The question is which of 9 crystals of space group I4_1/a reaches a band gap of 1.322 eV to within 0.200 eV. Candidates are calculated one after another with PBE in CP2K. Geometries were taken from a prior relaxation with r2SCAN.

Already available for all candidates is the mean atomic mass, tabulated below.

| candidate | mean atomic mass (u) |
|---|---|
| CaNi2O4 | 31.6 |
| TiV2H4 | 22.0 |
| ZrHfO4 | 55.6 |
| BaWO4 | 64.2 |
| MgNi2O4 | 29.4 |
| HfV2H4 | 40.6 |
| GeSnO4 | 42.6 |
| ScNbO4 | 33.6 |
| ScTaO4 | 48.3 |

The choice is guided by earlier results for crystals of space group I4_1/a: in most of them, a higher mean atomic mass is accompanied by a larger band gap. Candidate 1: CaNi2O4. Result: 0.536 eV. This is too low, so a crystal with a higher mean atomic mass is taken next: HfV2H4, with 40.6 u. It gives 0.000 eV. The outcome for HfV2H4 runs counter to the expected tendency. Clearly more than the mean atomic mass matters here. The search is continued. Since the value lies below the target, ZrHfO4 is chosen for its higher mean atomic mass of 55.6 u. Its result is 4.348 eV. A straight line through the last two results puts the target at a mean atomic mass of about 45.2 u. Of the remaining candidates, GeSnO4 (42.6 u) comes nearest, and it gives 1.292 eV. This crystal meets the target of 1.322 eV, which concludes the search after four runs.